# Finding the right pressure for the density of YNbO4 (P-4m2)

We looked for the pressure that brings the density of YNbO4 (P-4m2) to 6.24 g/cm³, with a tolerance of 0.01 g/cm³, using LDA in VASP. Only the settings 0, 1.5, 3 and 6 GPa were possible for the runs.

The first run, at 6 GPa, gives 6.38 g/cm³. Our current value is too high. From physics we expect that pressure raises the density. Following that, we chose 3 GPa, and it gave 6.29 g/cm³. The linear estimate from the last two runs is about 1.3 GPa. We used 1.5 GPa, the nearest available setting, which gives 6.25 g/cm³. This meets the target of 6.24 g/cm³ within the tolerance, which ends the search.